A target surface energy among films that contain aluminium

A surface energy of 1.088 J/m², within 0.030 J/m², is wanted from one of 12 films that contain aluminium. Calculations with EAM in LAMMPS 22 Jul 2025 test the candidates one after another. The mean nearest-neighbour distance of every candidate is known from earlier calculations. The table lists them.

| candidate | crystal structure | film | mean nearest-neighbour distance (Å) |
|---|---|---|---|
| Al3Cu2(11-20) | P-3m1 | 4.1 Å | 2.4662 |
| Al3Ni(010) | Pnma | 11.1 Å | 2.4377 |
| Al3Co(11-20) | R-3m | 8.4 Å | 2.4935 |
| AlCu5(001) | P2/m | 12.6 Å | 2.5478 |
| AlCuAg2(11-20) | P3m1 | 5.7 Å | 2.6368 |
| TiAlCu2(110) | P4mm | 6.2 Å | 2.5771 |
| Al7Ni(11-20) | P-6m2 | 5.7 Å | 2.6509 |
| Al5Ag(100) | C2/m | 7.1 Å | 2.8140 |
| AlCu(11-20) | R-3m | 9.7 Å | 2.5742 |
| Al2Cu2Pt(001) | C2/m | 4.5 Å | 2.5835 |
| Al3Ag(100) | C2/m | 9.6 Å | 2.8085 |
| TaAl3(100) | I4/mmm | 5.8 Å | 2.7397 |

A guide for films that contain aluminium: when the mean nearest-neighbour distance is larger, the surface energy is mostly lower. Earlier results show this.

We start with Al3Ni(010), which gives 1.438 J/m². The value is too high. Next comes Al2Cu2Pt(001), whose mean nearest-neighbour distance is larger, at 2.5835 Å. It gives 1.726 J/m². The result for Al2Cu2Pt(001) moved away from the target, against the rule of thumb. So mean nearest-neighbour distance is not all that counts. The search goes on. We need to come down, so we choose Al5Ag(100), whose mean nearest-neighbour distance is larger, at 2.8140 Å. This gives 0.976 J/m². A straight line through the last two results puts the target at a mean nearest-neighbour distance of about 2.7796 Å. The closest remaining candidate is Al3Ag(100), at 2.8085 Å. It gives 0.955 J/m². The result for Al3Ag(100) went the wrong way. The mean nearest-neighbour distance does not fully control the result. The search continues. Since the value is too low, the next candidate has a smaller mean nearest-neighbour distance. That is TaAl3(100), with 2.7397 Å. Its result is 1.058 J/m². The target was 1.088 J/m², and this crystal meets it. We stop after five runs.